### Finding the biaxial strain in the (10-10) plane that sets the density of NiPd (WC type)

Which biaxial strain in the (10-10) plane gives NiPd (WC type) a density of 10.298 g/cm³, within 0.010 g/cm³? Runs with PBE in GPAW are used to find it. Runs are available only at -1.5, -0.75, 0, +0.75 and +1.5 %.

The first setting is 0 %. It gives 10.225 g/cm³.

So far the result is too low. Because stretching a crystal usually lowers its density, the search moved to -0.75 %. That run gave 10.293 g/cm³. This meets the target. At -0.75 %, the value is 10.293 g/cm³.